**A target band gap among crystals that contain gallium**

Among 15 crystals that contain gallium, the task is to find a crystal whose band gap is 2.3 eV to within 0.1 eV. The band gap is calculated with PBEsol+D3(BJ), in SIESTA, candidate by candidate. The table sets out the volume per atom of every candidate, as known from earlier calculations.

\begin{tabular}{lr}
\hline
candidate & volume per atom (Å³) \\
\hline
Ga3As2P (Imm2) & 21.6 \\
Ga2AsP (R3m) & 21.2 \\
AlGa3Sb4 (Cm) & 28.3 \\
Ga2In2TeSe3 (Pm) & 27.2 \\
LuGaO3 (P6\_3/mmc) & 11.8 \\
Al2GaN3 (I-4m2) & 10.7 \\
AlGa2As3 (P3m1) & 22.5 \\
GaCuS2 (I-42d) & 18.0 \\
AlGa6Sb2As5 (Cm) & 24.1 \\
GaIn4SbAs4 (Imm2) & 27.9 \\
GaP (wurtzite) & 20.0 \\
AlGa6As5N2 (Cm) & 18.6 \\
GaIn4As5 (Imm2) & 26.8 \\
GaS (R3m) & 20.5 \\
Ga2AsP (P-4m2) & 21.2 \\
\hline
\end{tabular}

Among crystals that contain gallium, a larger volume per atom has mostly gone with a smaller band gap in earlier results. The choice follows this. Starting with GaP, the calculated band gap is 1.4 eV. That is too low. The next candidate has a smaller volume per atom: GaCuS2 (18.0 Å³), which gives 1.2 eV. The result for GaCuS2 moved away from the target, against the rule of thumb, so the volume per atom is not all that counts. The search continues. As the value is below the target, LuGaO3 is chosen next for its smaller volume per atom of 11.8 Å³. It yields 2.3 eV. The search ends with this crystal, which meets the target after three runs.